Problem: at which pressure does the lattice parameter c of Ge2SnSe3 (C2/m) reach 6.9009 Å, within 0.0100 Å? Calculations with PBE in the unnamed plane-wave code answer this. Only the following settings are available: 0, 1.5, 3 and 6 GPa.

To begin, 0 GPa is tried, giving 7.1356 Å.
The value so far is too high. Since pressure usually shortens the lattice parameters, the next setting is 1.5 GPa, which gives 7.0663 Å.
The straight line through the last two points meets the target near 5.1 GPa. Next, then, is 6 GPa, with 6.9073 Å.
Since this lies within the tolerance of the target value, no further runs are needed.

The table below collects every run from the steps above, in the order they were carried out.

```
pressure (GPa)   c (Å)
0               7.1356
1.5             7.0663
6               6.9073
```